Screening of crystals of four elements for a target maximum zone-centre phonon frequency without LO shift

A maximum zone-centre phonon frequency without LO shift of 640 cm⁻¹, within 30 cm⁻¹, is the target for a search among 12 crystals of four elements. Each candidate is calculated in turn with PBEsol in VASP.

The table below lists the mean nearest-neighbour distance of each candidate, taken from earlier calculations.

```
candidate   structure  mean nearest-neighbour distance (Å)
Li2ScInO4       I-4m2                                2.127
Na2HfZnO4        C2/m                                2.168
AuPdSnSb         P3m1                                2.752
LiMg2AlSe4      I-42m                                2.460
Ca2TiSnO6       Fm-3m                                2.103
TiPbSO2          P4mm                                2.134
ZnGeBi2O6          R3                                2.007
Ga3In3AsP5       P3m1                                2.418
Na2MgGeO4        Pmm2                                2.023
SrCaTi2O6       I-42m                                2.059
CaLi4MgSi2        R3m                                2.661
KInBrCl          P4mm                                3.254
```

Earlier results for crystals of four elements show that those with a larger mean nearest-neighbour distance mostly have a lower maximum zone-centre phonon frequency without LO shift. For crystals of four elements, this is used to guide the choice. Calculation of the first candidate, LiMg2AlSe4, yields 357 cm⁻¹. A smaller mean nearest-neighbour distance is sought because the last value is too low. The candidate ZnGeBi2O6 (2.007 Å) is taken and gives 650 cm⁻¹. The crystal sought is thereby found, and no further candidates are examined.